To find the thickness of a film with (110) faces that brings the mean nearest-neighbour distance of InN (zinc blende) to 2.043 Å within 0.003 Å, a series of PBEsol calculations was run in Quantum ESPRESSO 7.5. Calculations are, however, available only at 3.5, 5.3, 7.1 and 8.8 Å, so the answer must be drawn from these settings alone.

The calculation at 7.1 Å returns 2.099 Å. The value exceeds the target. Since one run alone does not reveal the direction of change, a further calculation is performed at 8.8 Å, yielding 2.111 Å. The change moved the value away from the target, and 5.3 Å, on the opposite side, is tried next. This yields 2.082 Å. Continuing in the same direction to 3.5 Å, one obtains 2.042 Å. This falls within the tolerance, and the search concludes after four runs.

For reference, every run is gathered in the following table, arranged in the order in which it was made.

| thickness (Å) | mean nearest-neighbour distance (Å) |
|---|---|
| 7.1 | 2.099 |
| 8.8 | 2.111 |
| 5.3 | 2.082 |
| 3.5 | 2.042 |